Searching among crystals of three elements for a given longitudinal speed of sound

We are given 12 crystals of three elements and wish to find one whose longitudinal speed of sound lies within 0.20 km/s of 9.96 km/s. The longitudinal speed of sound is computed for a single candidate at a time, with PET-MAD-S 1.6 in UPET.

The following table lists the volume per atom of the candidates, as found in earlier calculations.

```
candidate  structure  volume per atom (Å³)
ScIn5N6         P31m                15.423
Pb5Te4S       I4/mmm                33.502
Rb2WCl6        Fm-3m                27.026
Ba4ClF7           Pm                20.560
TiAlRu2      Heusler                13.867
CdSnSb2        I-42d                34.886
GaWB            Cmcm                11.498
Sr2PBr          R-3m                31.827
Sr3BiN         Pm-3m                28.463
MgSiO3           R-3                 8.761
HfTiC2        P4/nmm                11.439
WMoC          Pca2_1                12.429
```

Among crystals of three elements, a larger volume per atom has mostly gone with a lower longitudinal speed of sound in earlier results, and this guides which candidate to try. For the first candidate, ScIn5N6, we obtain a longitudinal speed of sound of 5.71 km/s. That is too low, so we turn to a crystal with a smaller volume per atom: HfTiC2, whose volume per atom is 11.439 Å³. It gives 7.06 km/s. The result is below the target. The next candidate should have a smaller volume per atom, and MgSiO3, at 8.761 Å³, gives 9.98 km/s. This crystal is therefore the one we wanted, found after three runs.